At which share of Sb replaced by Ge does the maximum gap near the Fermi level of AlGa2InSb4 (Pmm2) reach 0.428 eV, within 0.005 eV? Calculations with r2SCAN in VASP answer the question. Calculations are available only at 0, 6.25, 12.5 and 25 %.

The search begins at 6.25 %, which gives 0.444 eV. As the value exceeds the target and the direction is not yet known, the next run is at 12.5 %. It gives 0.431 eV. The result is within the tolerance, and with that the search is complete after two runs.